**Setting the mean nearest-neighbour distance of GaIn2As2N (P3m1) by adjusting the pressure**

The mean nearest-neighbour distance of GaIn2As2N (P3m1) should come to 2.3617 Å, within 0.0020 Å. Runs with PET-OMAD-S in UPET 0.3.1 search for the pressure that gives it. Calculations can be done at 0, 1.5, 3, 4.5 and 6 GPa and at no other settings.

At 6 GPa, the first run gives 2.3150 Å.

Because pressure usually brings the atoms closer together, a value that is too low points to 3 GPa as the next setting. It gives 2.3367 Å.

From the last two runs, a straight line points to about -0.5 GPa. Running at the nearest setting, 0 GPa, gives 2.3629 Å.

That is close enough to the target of 2.3617 Å, and the search stops after three runs.

All runs described above, in the order they were made:

```
pressure (GPa)	mean nearest-neighbour distance (Å)
6	2.3150
3	2.3367
0	2.3629
```